### Searching crystals that contain cadmium for a wanted formation energy

The question is which of 10 crystals that contain cadmium has a formation energy of -1.5848 eV/atom, to within 0.0600 eV/atom. To answer it, we calculate the formation energy candidate by candidate, using PBEsol in Quantum ESPRESSO.

We already have the mean atomic mass for all candidates, as listed here:

| candidate | structure | mean atomic mass (u) |
|---|---|---|
| SrCdI2F2 | R-3m | 82.0 |
| VInCd2O6 | C2/m | 48.7 |
| Zn7CdTe2S6 | P3m1 | 63.6 |
| Cd2SeS | P-4m2 | 84.0 |
| MgCdSe2 | I-42d | 73.7 |
| CdSnS2 | R-3m | 73.8 |
| Be2Cd4Te5Se | Pmm2 | 98.7 |
| Cd3TeSe2 | P6_3mc | 103.8 |
| Na2CdPb | F-43m | 91.4 |
| CdAg2Pb | F-43m | 133.8 |

Here is a helpful pattern from earlier results: among crystals that contain cadmium, the mean atomic mass and the formation energy mostly rise together. So we let the mean atomic mass guide our choice.

For MgCdSe2, the first one we try, the formation energy is -0.8818 eV/atom. That is too high, so next we try a crystal with a lower mean atomic mass: VInCd2O6, whose mean atomic mass is 48.7 u. It gives -1.6140 eV/atom. This crystal meets the target of -1.5848 eV/atom, so no more candidates need to be checked. In total the search took two runs.